### The minimum optical phonon frequency of crystals of space group R3m that contain fluorine and the search for a target value

Which of 8 crystals of space group R3m that contain fluorine has a minimum optical phonon frequency of 69 cm⁻¹, within 2 cm⁻¹? This is found by calculations with PET-MAD-S 1.6 in UPET, one candidate at a time. For each candidate, bulk modulus has already been calculated. The results are given in the table.

<table>
<tr><th>candidate</th><th>bulk modulus (GPa)</th></tr>
<tr><td>Sr2ClF3</td><td>46.30</td></tr>
<tr><td>LiCuBrF</td><td>34.47</td></tr>
<tr><td>NaAsNF</td><td>70.11</td></tr>
<tr><td>LuAuPF</td><td>151.55</td></tr>
<tr><td>Ca2ClF3</td><td>52.27</td></tr>
<tr><td>Y2ClF</td><td>53.12</td></tr>
<tr><td>LuCuPF</td><td>106.24</td></tr>
<tr><td>Ba2HF3</td><td>51.62</td></tr>
</table>

The choice is guided by earlier results for crystals of space group R3m that contain fluorine. In these, a higher bulk modulus mostly went with a higher minimum optical phonon frequency. The first candidate is LiCuBrF. Its minimum optical phonon frequency comes out as 64 cm⁻¹. This is too low. So a crystal with a higher bulk modulus is taken next: Sr2ClF3, with 46.30 GPa. It gives 67 cm⁻¹. This crystal is accordingly the one looked for, and no further crystals are examined.